The aim is to find which of 15 crystals of two elements has a band gap of 7.8 eV, within 0.3 eV. The band gap is calculated for one candidate at a time with PBEsol+D3 in GPAW. The calculations used crystal structures relaxed with PBEsol.

For all candidates the mean atomic mass is known in advance. The values are:

```
candidate    structure  mean atomic mass (u)
BeF2            P6_222                    16
ZnS        zinc blende                    49
AlN          rock salt                    20
AlF3              R-3c                    21
Cu3Si            P-6m2                    55
Al2Te3          I4_1md                    87
SiO2            P3_221                    20
Cu3Ge            P-6m2                    66
SiC               P3m1                    20
InN           wurtzite                    64
CdP2          P4_32_12                    58
InSe              Pnnm                    97
MgAg         CsCl type                    66
SbO2              C2/c                    51
BaB6             Pm-3m                    29
```

Earlier results for crystals of two elements show that those with a higher mean atomic mass mostly have a smaller band gap. This was used to guide the choice.

InN is calculated first. Its band gap is 0.0 eV. Too low a value calls for a lower mean atomic mass. The next candidate, BeF2 with 16 u, gives 8.0 eV. The result matches the target of 7.8 eV, so this is the crystal sought. The search took two runs.